SiGeSn2O8 (P1): matching a target minimum direct gap by varying the biaxial strain in the (010) plane

The task was to set the biaxial strain in the (010) plane so that SiGeSn2O8 (P1) had a minimum direct gap of 2.647 eV, within 0.001 eV. Calculations with PBEsol in the unnamed plane-wave code answered it. The answer had to come from runs at -1.6, -0.8, 0, +0.8 and +1.6 %. Those were the only settings allowed.

The search began at 0 %, which gave 2.634 eV.

The value lay below the target. One run could not tell us which way to move. At -0.8 %, we got 2.647 eV.

This was within the tolerance. The search stopped.